Target: a strain normal to the plane of −0.93 % for SiGe9 (I-4m2), within 0.20 %. The setting varied is biaxial strain in the (001) plane, and the strain normal to the plane is calculated with PBEsol using VASP 6.6.1. Only the following settings can be checked: -2.4, -1.2, +1.2 and +2.4 %.

Starting at −1.2 % yields 0.92 %.

Current result: too high. It is known that a crystal that is stretched in a plane usually gets thinner across it. That points to +1.2 %, which gives −0.93 %.

That is within tolerance of the target, so the search stops here.